## Screening of crystals that contain indium for a target minimum direct gap

Among 12 crystals that contain indium, one with a minimum direct gap of 0.983 eV, within 0.100 eV, is sought. The minimum direct gap is calculated for one candidate at a time at the mBJ level with VASP 6.6.1. Prior to these calculations, all structures were relaxed with PBEsol. The table below lists the previously known mean atomic mass of each candidate.

```
candidate	structure	mean atomic mass (u)
ScInN2	P4/mmm	46.95
InCuW2O8	C2/c	56.17
CaAlInO4	R3m	35.13
Al2GaInO6	Cm	33.45
LiInS2	P3m1	46.47
NaInTe2	I4/mcm	98.25
Zn2AlIn3O8	R-3m	45.01
YGaIn2N4	I-4	55.54
Y2GaInO6	P-6m2	45.83
AlInO3	Cm	37.96
Ga2In2SbP3	Cmm2	72.97
GaInCu2Te4	I-4	102.75
```

The choice of candidates is guided by earlier results for crystals that contain indium, in which those with a higher mean atomic mass mostly show a smaller minimum direct gap.

1. A value of 4.782 eV is obtained for Al2GaInO6, the first candidate.
2. A higher mean atomic mass is sought next because the value is too high, and NaInTe2, with a mean atomic mass of 98.25 u, gives 1.416 eV.
3. Since this result is too high, a crystal with a higher mean atomic mass is selected next: GaInCu2Te4, with 102.75 u, which gives 0.978 eV.

The target of 0.983 eV is thus met by this crystal, and no further candidates were examined.